## Strain along [001] under uniaxial stress as a route to a target density in CuAg (P4/mmm)

The strain along [001] under uniaxial stress is varied until the density of CuAg (P4/mmm) comes to 9.826 g/cm³, within 0.010 g/cm³. The runs use EAM in LAMMPS 22 Jul 2025. The available settings are -3, -1.5, 0, +1.5 and +3 %, and no others can be run.

At -1.5 %, the first value is 9.777 g/cm³. So far the result is too low. It is known that stretching a crystal usually lowers its density. This points to -3 % as the next setting, which gives 9.820 g/cm³. That lies within the tolerance around the target of 9.826 g/cm³. The search stops here.